**Finding the strain along [100] under uniaxial stress at which Al2Ga2AsN3 (Pm) reaches a wanted volume per atom**

At which strain along [100] under uniaxial stress does the volume per atom of Al2Ga2AsN3 (Pm) reach 13.286 Å³, within 0.010 Å³? We answer this with PET-OMAD-S calculations in UPET. Runs can be performed at -2, -1, 0, +1 and +2 %, but not at any intermediate setting.

Starting at 0 %, we obtain 13.351 Å³.

The result so far is too high. Since stretching a crystal usually gives it more volume, we move to -1 %, which gives 13.289 Å³.

This lies within the tolerance, which completes the search.